Finding a crystal with a given volume per atom among crystals of space group C2/m

The question is which of 12 crystals of space group C2/m has a volume per atom of 12.286 Å³, within 0.700 Å³. It is answered by calculating the volume per atom of the candidates one by one, with PET-OMat-S+D3(BJ) in UPET 0.3.1. For all candidates, the mean atomic mass is known in advance. It is given in the table below.

| candidate | mean atomic mass (u) |
|---|---|
| Mg2SnBr6 | 71.9 |
| Sb2Te3 | 125.3 |
| GaCl3 | 44.0 |
| ZrHfSe4 | 97.6 |
| As2Se3 | 77.4 |
| YSc4N5 | 33.9 |
| As2Te3 | 106.5 |
| As2S3 | 49.2 |
| As2Te2Se | 96.8 |
| Cd2As2O7 | 44.2 |
| Hf2TiS6 | 66.4 |
| CaCdI4 | 110.0 |

The choice of candidates can be guided by earlier results for crystals of space group C2/m. In those, the volume per atom was mostly larger when the mean atomic mass was higher.

To begin with, the volume per atom of Hf2TiS6 is calculated. It is 20.536 Å³.

A lower mean atomic mass should bring the value down, so YSc4N5 is chosen, with 33.9 u. Its result is 11.871 Å³.

With this crystal the target is reached, so no further candidates need to be calculated.